Here we search for the shear strain between [001] and [110] that gives Al2AsP (P-4m2) a band gap of 1.20 eV, within 0.01 eV, using PBE+D3 in GPAW. The choice is limited to 0, +1.5, +3 and +4.5 %, the only settings at which runs can be made.

A first run at 0 % gives 1.45 eV.

The first result, taken at an end of the range, was too high. That leaves settings on one side only, so we go on with +3 %, which yields 1.33 eV.

We need to go further in the same direction. At +4.5 %, the result is 1.20 eV.

That is close enough to the target of 1.20 eV, and we are done after three runs.

The runs described above appear below in the same order as they were made.

| strain (%) | band gap (eV) |
|---|---|
| 0 | 1.45 |
| 3 | 1.33 |
| 4.5 | 1.20 |